# The pressure at which SrO (rock salt) reaches a target volume per atom

We search for the pressure that sets the volume per atom of SrO (rock salt) to 15.65 Å³ within 0.09 Å³. Each run uses PBEsol in the unnamed plane-wave code. Calculations are available only at -2, -1, 0, 0.3, 0.7, 1.5, 3, 7.5 and 10 GPa.

Our first run uses 0 GPa and returns 16.80 Å³. The current result is too high. It is known that pressure lowers the volume per atom. This points to 0.7 GPa, which yields 16.68 Å³. A linear estimate places the target near 6.71 GPa. The closest available setting is 7.5 GPa. The run gives 15.69 Å³. This agrees with the target within the tolerance, and the search ends.

All runs are listed below in the order in which they were made.

```
pressure (GPa)  volume per atom (Å³)
0                              16.80
0.7                            16.68
7.5                            15.69
```